### The share of Ga replaced by Al at which Ga4Bi2SbP (I-42m) reaches a given transverse speed of sound

Task: find the share of Ga replaced by Al at which Ga4Bi2SbP (I-42m) has a transverse speed of sound of 2.32 km/s, within 0.01 km/s. The runs use PET-MAD-S 1.6 in UPET. The available settings are 25, 50, 75 and 100 %, and no others.

At 75 %, the first run gives 2.39 km/s.

This is above the target. With only one run, the direction is unclear. So we also run at 100 %. The result is 2.46 km/s.

A linear estimate from the last two runs gives about 50 %. The closest setting we can use is 50 %. The result is 2.32 km/s.

The result is close enough to 2.32 km/s. The search ends after three runs.

For reference, the table below shows each run in turn.

```
share replaced (%)  transverse speed of sound (km/s)
75                                              2.39
100                                             2.46
50                                              2.32
```